Locating a crystal with a chosen maximum zone-centre phonon frequency without LO shift among crystals that contain germanium

This protocol describes a search through 12 crystals that contain germanium for a maximum zone-centre phonon frequency without LO shift of 156 cm⁻¹, within 20 cm⁻¹. The candidates are calculated one by one with SevenNet at the SevenNet-l3i5 level.

We already know the mean atomic mass of all candidates, as listed here.

| candidate | structure | mean atomic mass (u) |
|---|---|---|
| Hf3Co2Ge3 | Cmcm | 108.9 |
| Nb2GeC | P3m1 | 67.6 |
| VWGe | I4mm | 102.5 |
| ZnAg2GeSe2S2 | Fmm2 | 72.0 |
| Co4SiGe3 | R3 | 60.2 |
| GeBi2S4 | I-4m2 | 88.4 |
| Ge5Pb3 | C222 | 123.1 |
| ZrHfGe2O8 | P-4m2 | 45.2 |
| HfGeO4 | Cmmm | 52.5 |
| Ru2SiGe | P4/mmm | 75.7 |
| HfGe3Sn4 | P3m1 | 108.9 |
| SiGe2Sn3N8 | Pm | 45.8 |

To guide the choice, we rely on a trend seen in earlier results for crystals that contain germanium: where the mean atomic mass is higher, the maximum zone-centre phonon frequency without LO shift is mostly lower. The first calculation, for GeBi2S4, gives 214 cm⁻¹. That is too high, so a crystal with a higher mean atomic mass is next: Hf3Co2Ge3, with a mean atomic mass of 108.9 u. It gives 280 cm⁻¹. Contrary to the rule of thumb, Hf3Co2Ge3 took us further from the target. The mean atomic mass evidently does not decide everything, and the search goes on. Since we are above the target, we move to a higher mean atomic mass. Ge5Pb3, at 123.1 u, gives 160 cm⁻¹. That meets the target of 156 cm⁻¹, so the search stops with this crystal.